Searching crystals that contain sulfur for a target band gap

Which of 12 crystals that contain sulfur reaches a band gap of 2.660 eV within 0.080 eV? I address this with HSE06 calculations in PySCF, one candidate after another. All structures were relaxed with PBE prior to the calculations reported here.

The mean atomic mass is already known for every candidate and is listed below.

```json
[
  {"candidate": "GeSeS", "structure": "Cc", "mean atomic mass (u)": 61.22},
  {"candidate": "CsCu3S2", "structure": "P-3m1", "mean atomic mass (u)": 64.61},
  {"candidate": "CdHgS2", "structure": "P3m1", "mean atomic mass (u)": 94.28},
  {"candidate": "SiGeTeS3", "structure": "P1", "mean atomic mass (u)": 54.08},
  {"candidate": "Hg4TeSe2S", "structure": "P3m1", "mean atomic mass (u)": 140.00},
  {"candidate": "Pb2TeS", "structure": "Pm", "mean atomic mass (u)": 143.51},
  {"candidate": "AlCuS2", "structure": "I-42d", "mean atomic mass (u)": 38.66},
  {"candidate": "Cd3HgSe2S2", "structure": "Pm", "mean atomic mass (u)": 94.99},
  {"candidate": "Cd3HgSeS3", "structure": "P3m1", "mean atomic mass (u)": 89.12},
  {"candidate": "InAgS2", "structure": "I-42d", "mean atomic mass (u)": 71.70},
  {"candidate": "Cd2PbSeS2", "structure": "P3m1", "mean atomic mass (u)": 95.85},
  {"candidate": "Pb2SeS", "structure": "R-3m", "mean atomic mass (u)": 131.36}
]
```

In earlier results for crystals that contain sulfur, candidates with a higher mean atomic mass mostly showed a smaller band gap. I choose the next candidate accordingly.

I begin with GeSeS and find a band gap of 2.884 eV. The result exceeds the target. I therefore choose InAgS2, whose mean atomic mass is higher at 71.70 u, and obtain 0.968 eV. A straight line through the last two results puts the target at a mean atomic mass of about 62.45 u. Of the remaining candidates, CsCu3S2 (64.61 u) comes closest and gives 2.587 eV. This crystal is the one sought, as its value is close enough to 2.660 eV to meet the tolerance.